Which of 14 crystals of two elements comes to a band gap of 5.892 eV, within 0.200 eV? Calculations with RPBE+D3 in GPAW 26.7.0, made one candidate at a time, answer this. The geometry of each crystal comes from a prior relaxation with PBE.

The following table gives the known mean atomic mass for every candidate.

| candidate | structure | mean atomic mass (u) |
|---|---|---|
| ZnS | wurtzite | 49 |
| SiC | P3m1 | 20 |
| InAs | I-4m2 | 95 |
| GaSb | I-4m2 | 96 |
| ZnTe | zinc blende | 96 |
| AlCu | R-3m | 45 |
| Ge3N4 | P6_3/m | 39 |
| SiO2 | P3_221 | 20 |
| InSb | I-4m2 | 118 |
| In2B | Pnnm | 80 |
| CdS | wurtzite | 72 |
| In2O3 | C2/m | 56 |
| Al2O3 | C2/m | 20 |
| CdTe | zinc blende | 120 |

For crystals of two elements, earlier results indicate that the band gap is mostly smaller where the mean atomic mass is higher. I chose the candidates accordingly. A first calculation for In2O3 gave 0.746 eV. As the result was below the target, the next candidate needed a lower mean atomic mass. SiO2, with 20 u, gave 5.924 eV. This crystal is the one that was sought, and the search ended after two runs.